At what biaxial strain in the (11-20) plane does the volume per atom of CrMoN2 (P-3m1) reach 9.05 Å³, within 0.01 Å³? To be settled by MACE-MPA-0 calculations in MACE. We are restricted to -2.25, -1.5, -0.75 and 0 %. Any other setting cannot be run.

The first calculation, at 0 %, comes out at 9.26 Å³. -0.75 % next, because the value is too high and stretching a crystal usually gives it more volume. Result: 9.18 Å³. From a linear estimate the target lies at about -1.97 %. The run at -2.25 %, as near as is available, gives 9.05 Å³. Inside the tolerance, so search finished. Total: three runs.